## K2SeBr6 (Fm-3m): finding the strain along [110] under uniaxial stress that gives the wanted volume per atom

Here we look for a strain along [110] under uniaxial stress that brings the volume per atom of K2SeBr6 (Fm-3m) to 34.07 Å³. The tolerance is 0.01 Å³. The runs use PBE in VASP. The calculations can be done at -1, -0.5, 0, +0.5 and +1 %. No other settings are available.

The first run, at 0 %, gives 33.93 Å³. With the value too low, we look to what we know: stretching a crystal usually gives it more volume. This points to +1 %, which gives 34.08 Å³. Target met: +1 % gives 34.08 Å³. In total we made two runs.